Among 12 crystals that contain antimony, we look for a minimum direct gap of 4.8 eV, to within 0.2 eV, running mBJ in VASP for one candidate after another. Structures used here were relaxed beforehand with PBE. The table below lists the mean atomic mass of each candidate, which is already known.

```
candidate,structure,mean atomic mass (u)
Ge2Sb2Se5,Cm,87
Al3GaSb4,R3m,80
VGaSb4O10,Cm,48
K2AgSb,Cmcm,77
TaSbO5,I4mm,55
AlGaInSb3,Cm,96
PbSbPO6,P312,51
Zr2Co2SbP,R3m,76
SbF3,Fm-3m,45
Ga5Sb2As2P,Cm,77
Ga4SbAsP2,Cm,67
AlSbO4,P3_121,35
```

Guiding the choice is a trend from earlier results for crystals that contain antimony: those with a higher mean atomic mass mostly have a smaller minimum direct gap.

A first calculation, for AlGaInSb3, returns 0.4 eV.

That is too low, so a crystal with a lower mean atomic mass is next: SbF3, whose mean atomic mass is 45 u. It gives 4.5 eV.

Drawing a straight line through the last two points suggests a mean atomic mass of roughly 41 u, so AlSbO4 (35 u) is next. It gives 4.8 eV.

With a result matching 4.8 eV, this crystal is the one looked for. It took three runs.